The question here is at which pressure the lattice parameter a of Ti6GaPb (P-6m2) reaches 5.8516 Å, within 0.0060 Å. Calculations with PBE in VASP are used to answer it. Calculations are available only at the following settings: 0, 2, 4 and 8 GPa.

The search opens with a run at 8 GPa, which gives 5.7230 Å.

With the result too low, we can rely on a simple physical fact: pressure usually shortens the lattice parameters. The setting that this suggests next is 4 GPa, and it gives 5.7821 Å.

Drawing a straight line through the two most recent results, the target lies at roughly −0.7 GPa. At the nearest setting, 0 GPa, the result is 5.8500 Å.

The result lies within the tolerance of the target value, so no further runs are needed.

For reference, all of the runs discussed so far are collected in the following table in the order in which they were made.

| pressure (GPa) | a (Å) |
|---|---|
| 8 | 5.7230 |
| 4 | 5.7821 |
| 0 | 5.8500 |